### The minimum direct gap of films with (100) faces and the choice of a crystal

Which of 11 films with (100) faces reaches a minimum direct gap of 3.58 eV, within 0.10 eV? Each candidate is calculated in turn with r2SCAN in the unnamed plane-wave code. Earlier calculations give the mean nearest-neighbour distance of each candidate, as listed in the table below.

```
candidate        crystal structure                   film  mean nearest-neighbour distance (Å)
Sr2ZrSnO6(100)              P4/mbm                  5.8 Å                                 2.08
MgZn2Te3(100)                 Imm2                  6.5 Å                                 2.63
AlAgHg2S4(100)               I-42m                  8.6 Å                                 2.32
Pb7SeS6(100)                  C2/m                  8.6 Å                                 2.73
ZnP2(100)                   Pna2_1                 18.4 Å                                 2.23
MgAg2GeTe4(100)              I-42m                 12.7 Å                                 2.65
Sc4AlN5(100)                  I4/m                 13.9 Å                                 2.10
BAsO4(100)                     I-4                  4.6 Å                                 1.48
Ag3PSe4(100)                Pmn2_1                 11.8 Å                                 2.36
SiO2(100)                        –  8 Å, O at the surface                                 1.73
Zn3Hg2Se5(100)                Imm2                  6.2 Å                                 2.46
```

Since earlier results for films with (100) faces mostly pair a larger mean nearest-neighbour distance with a smaller minimum direct gap, the search is steered accordingly.

The first candidate is AlAgHg2S4(100), with a minimum direct gap of 1.89 eV.

The result is too low, which points to a smaller mean nearest-neighbour distance. The next candidate is therefore SiO2(100), with a mean nearest-neighbour distance of 1.73 Å, and it gives 5.45 eV.

A linear estimate from the last two results places the target near a mean nearest-neighbour distance of 2.04 Å. The closest remaining candidate is Sr2ZrSnO6(100) (2.08 Å), which gives 3.51 eV.

The result meets the target of 3.58 eV within the tolerance, so this is the crystal sought.